Finding a target ionisation energy among films with (100) faces

Among 10 films with (100) faces, we look for one with an ionisation energy of 5.0 eV, within 0.1 eV. We calculate candidates one by one with PW91 in Quantum ESPRESSO 7.5. The calculations start from crystal structures that PBEsol has already relaxed. We already know the band gap of each candidate from previous calculations. The values are as follows.

| candidate | crystal structure | film | band gap (eV) |
|---|---|---|---|
| Zr5Ti5Se2O18(100) | – | 10 Å, Se at the surface | 2.133 |
| Si2CN4(100) | Aea2 | 13.8 Å | 3.761 |
| Pb2SeS(100) | P4/nmm | 8.6 Å | 1.033 |
| Bi2SeO2(100) | I4/mmm | 3.9 Å | 1.568 |
| Al5As3P2(100) | Imm2 | 7.9 Å | 1.269 |
| Cs2NF(100) | – | 7 Å, Cs at the surface | 0.699 |
| ZrTiO4(100) | – | 10 Å, O at the surface | 2.412 |
| RbAuS(100) | Cmcm | 13.2 Å | 1.914 |
| RbC2N3(100) | Pbcm | 8.6 Å | 4.541 |
| GeO2(100) | P4_32_12 | 10.0 Å | 3.120 |

Among films with (100) faces, a larger band gap mostly goes with a higher ionisation energy, according to earlier results. This guides our next pick.

For Cs2NF(100), our first candidate, the ionisation energy is 4.1 eV. Too low. A larger band gap should help, so we try Bi2SeO2(100) (1.568 eV) and get 5.0 eV. With this crystal the search is complete after two runs, since it is the one we are looking for.